To find the biaxial strain in its plane that brings the film height of BiSb3S6 (single layer) to 6.56 Å within 0.01 Å, runs with PBE+D3(BJ) in CP2K are made at several settings. Runs could be performed at -0.8, 0, +0.8 and +1.6 % and at no other settings.

The first run, at -0.8 %, gives 6.66 Å.

With the first run placed at the extreme end of the range and its result too high, the search could only move in one direction. 0 % was therefore tried next, giving 6.61 Å.

The last two runs, joined by a straight line, point to about +0.80 %. The closest available setting, +0.8 %, gives 6.56 Å.

Since this is within the tolerance of the target value, the search was complete after three runs.